Among 13 crystals that contain gallium, one is sought whose formation energy equals -0.427 eV/atom within 0.020 eV/atom. The candidates are calculated one after the other with r2SCAN in VASP.

The mean atomic mass is known for every candidate and is given in the following table.

| candidate | structure | mean atomic mass (u) |
|---|---|---|
| Al2Ga2SbAs3 | Cmm2 | 67 |
| AlGaInAs3 | Cm | 73 |
| GaInPt | half-Heusler | 127 |
| Al3Ga2In5Sb6As4 | Pm | 91 |
| Al2Ga2Sb3As | Pm | 79 |
| AlGa6InSb6As2 | Imm2 | 90 |
| GaIn3P4 | Cm | 67 |
| GaP | zinc blende | 50 |
| GaIn2Sb3 | P-3m1 | 111 |
| Ga4TeSeO4 | Cmmm | 55 |
| GaIn2Sb2As | I-4m2 | 103 |
| Ga2InAsP2 | I-4m2 | 65 |
| Al3Ga2In3N8 | Pm | 42 |

Since earlier results for crystals that contain gallium show that a higher mean atomic mass mostly accompanies a higher formation energy, this relation serves as a guide in choosing among the candidates. Starting with GaIn3P4, the calculated formation energy is -0.388 eV/atom. Since the value is too high, a candidate with a lower mean atomic mass is chosen, namely Ga2InAsP2 (65 u). The calculation gives -0.431 eV/atom. The result matches the target of -0.427 eV/atom within the tolerance, so this crystal is the one looked for, found after two runs.